Among 9 crystals that contain lithium, which reaches a Fermi velocity of 7.45 ×10⁵ m/s to within 0.10 ×10⁵ m/s? Elk 10.4.9 calculations with WC+SOC, one candidate at a time, will tell. All crystal structures had been relaxed with PBEsol before these calculations. Already available for every candidate is its mean atomic mass:

```
candidate,structure,mean atomic mass (u)
Li2InAg,Heusler,59.14
LiInPtSn,F-43m,108.89
Li2AgSn,Heusler,60.12
Li2AgGe,Heusler,48.59
Li2AgBi,Heusler,82.68
LiZn,CsCl type,36.16
LiAlPtSn,F-43m,86.93
LiCdPtSn,F-43m,108.28
LiMgPtSn,F-43m,86.26
```

In earlier results for crystals that contain lithium, mean atomic masses and Fermi velocities mostly move in opposite directions: a higher mean atomic mass, a lower Fermi velocity. The selection follows this trend.

We start with LiZn and obtain 10.57 ×10⁵ m/s.

The result is above the target. We move to a higher mean atomic mass and take LiAlPtSn (86.93 u), which gives 6.74 ×10⁵ m/s.

From the last two results, a linear estimate puts the target near a mean atomic mass of 77.52 u. The next candidate is therefore Li2AgBi, with 82.68 u. It gives 7.50 ×10⁵ m/s.

It meets the target 7.45 ×10⁵ m/s, and the search ends with this crystal.